For InCuO2 (R-3m), where does the lattice parameter c hit 17.2317 Å, to within 0.0040 Å, as we vary the pressure? We find out with PBEsol in Quantum ESPRESSO. What we have to work with is a fixed set of settings, namely 0, 1.5, 3 and 6 GPa.

The first run is at 0 GPa, and it comes out at 17.2712 Å.

The value so far is too high, and since pressure usually shortens the lattice parameters, the next setting to try is 3 GPa, which gives 17.2437 Å.

The last step helped but fell short, so the next run is at 6 GPa, further along. It gives 17.2218 Å.

What we end up with is a target, 17.2317 Å, caught between 3 GPa and 6 GPa, two adjacent settings whose results both miss it by more than the tolerance. Of the two, 6 GPa comes closer, giving 17.2218 Å, and a linear estimate between them places the target at about 4.6 GPa.